# Crystals with the spinel structure: screening for a given minimum optical phonon frequency

Goal: find which of 10 crystals with the spinel structure comes to a minimum optical phonon frequency of 198.30 cm⁻¹, within 6.00 cm⁻¹. I ran PBEsol in VASP, one candidate after another. From earlier calculations I have the mean nearest-neighbour distance for every candidate:

| candidate | mean nearest-neighbour distance (Å) |
|---|---|
| MgRh2O4 | 2.016 |
| ZnAl2Se4 | 2.477 |
| Mg2GeO4 | 1.868 |
| ZnAl2O4 | 1.922 |
| Rb2MoO4 | 2.083 |
| MgAl2O4 | 1.926 |
| Sc2CdS4 | 2.520 |
| Y2CdS4 | 2.590 |
| Mg2TiO4 | 1.908 |
| CaAl2S4 | 2.476 |

I chose the next candidate using a trend from earlier results for crystals with the spinel structure: where the mean nearest-neighbour distance is larger, the minimum optical phonon frequency is mostly lower. I began with Sc2CdS4 and got 82.39 cm⁻¹. Too low. I moved to MgRh2O4, whose mean nearest-neighbour distance is smaller at 2.016 Å, and got 173.85 cm⁻¹. The linear estimate from the last two points gives a mean nearest-neighbour distance of about 1.881 Å. Of the remaining crystals, Mg2GeO4 comes closest at 1.868 Å, with 204.21 cm⁻¹. This is the crystal I was looking for, so the search ends here.